Share of Mo replaced by Ta as a control parameter for the density of Nb2WMo2 (Fmm2)

At which share of Mo replaced by Ta does the density of Nb2WMo2 (Fmm2) reach 13.9 g/cm³, within 0.1 g/cm³? This section answers the question with r2SCAN calculations in VASP. Calculations are available only at 0, 25, 50, 75 and 100 %.

Beginning at 0 %, the calculation returns 11.3 g/cm³. A value that is too low at the extreme setting of the range leaves only one direction open. The search continued with 25 % and obtained 12.0 g/cm³. From a linear estimate through the last two points, the target lies at about 93 %. The next run therefore uses 100 % and gives 13.8 g/cm³. With this result inside the tolerance, the search is complete.